### Computational search for a given density in crystals that contain oxygen

The density of 13 crystals that contain oxygen is computed candidate by candidate at the r2SCAN level in the unnamed code until a value of 6.7 g/cm³ within 0.1 g/cm³ is obtained.

For every candidate, the mean atomic mass is already available and is listed below.

| candidate | mean atomic mass (u) |
|---|---|
| CaMn2Si4O12 (C2) | 23.9 |
| BaSrGe2O6 (P4/mmm) | 46.6 |
| Y2O3 (R3m) | 45.2 |
| BaSrRu2O6 (Amm2) | 52.3 |
| AlHO2 (Pnma) | 15.0 |
| CoBiO3 (P4mm) | 63.2 |
| CuAgO (Cmme) | 62.5 |
| Rb2O (antifluorite) | 62.3 |
| Li2NbSbO6 (P4/m) | 32.5 |
| Mg2SiGeSn2O10 (Cm) | 34.2 |
| ScInO3 (R-3c) | 41.6 |
| La2TiInO6 (R-3) | 53.7 |
| SrCuO2 (Cmcm) | 45.8 |

For crystals that contain oxygen, it is known from earlier results that the density is mostly higher where the mean atomic mass is higher. This relation is applied when candidates are chosen.

1. Calculation of the first candidate, BaSrRu2O6, gives 6.9 g/cm³.
2. Since this result is too high, a crystal with a lower mean atomic mass is selected next: BaSrGe2O6, with 46.6 u, which gives 6.7 g/cm³.

This crystal is therefore the one sought, and the search was ended after two runs.